Using CP2K and PBEsol, we search for the biaxial strain in the (100) plane at which Hf2SiSnO8 (I-4m2) reaches a band gap of 3.0 eV within 0.1 eV. The crystal structures used here had previously been relaxed with r2SCAN. Calculations are available only at the following settings: 0, +1.5, +3 and +4.5 %.

A first calculation at 0 % returns 3.6 eV. Our first choice was an extreme setting, and it produced a value that is too high. Only one side of the range is left to search. Running +1.5 % gives 3.3 eV.

From a linear estimate based on the last two results, the target lies near +3.0 %. At +3 %, the closest setting, the result is 3.0 eV. Since this result is within the tolerance of the target, no further run is needed.

Below, the runs just described are set out in the order they were performed.

```
strain (%),band gap (eV)
0,3.6
1.5,3.3
3,3.0
```